This search asks which of 8 crystals of space group P2/m has a net spin moment per atom of 1.13 μB, within 0.05 μB. We calculate the net spin moment per atom with LDA in the unnamed plane-wave code, one candidate at a time.

Earlier calculations give the mean nearest-neighbour distance of each candidate, listed below.

| candidate | mean nearest-neighbour distance (Å) |
|---|---|
| MnRhP4 | 2.2323 |
| V3IrO8 | 1.8832 |
| Fe3CoNi8 | 2.4235 |
| Fe3CoPt8 | 2.6221 |
| Nb2VWO8 | 1.9446 |
| V2IrRuO8 | 1.8883 |
| Fe3CoPd8 | 2.5980 |
| Ta2VWO8 | 1.9595 |

In earlier results, crystals of space group P2/m whose mean nearest-neighbour distance is larger mostly show a net spin moment per atom that is larger. The choice of candidates relies on this. Ta2VWO8 comes first and gives a net spin moment per atom of 0.14 μB. That is too low, so the next candidate has a larger mean nearest-neighbour distance: Fe3CoPt8, at 2.6221 Å. It gives 1.11 μB. This meets the target: Fe3CoPt8 gives 1.11 μB.